At which strain along [1-100] under uniaxial stress does the volume per atom of La2SeCl2F2 (R-3m) reach 21.87 Å³, within 0.01 Å³? I answered this with HSE06+D3(BJ) calculations in the unnamed plane-wave code. I have -2.4, -1.2, 0, +1.2 and +2.4 % to choose from when setting up runs, and nothing in between.

Starting at -2.4 %, I get 21.60 Å³. The result so far is too low. Since stretching a crystal usually gives it more volume, I moved to -1.2 %, which gives 21.67 Å³. Drawing a straight line through the last two results puts the target near +2.2 %. So next is +2.4 %, giving 21.87 Å³. The target of 21.87 Å³ is met within the tolerance, and the search stops.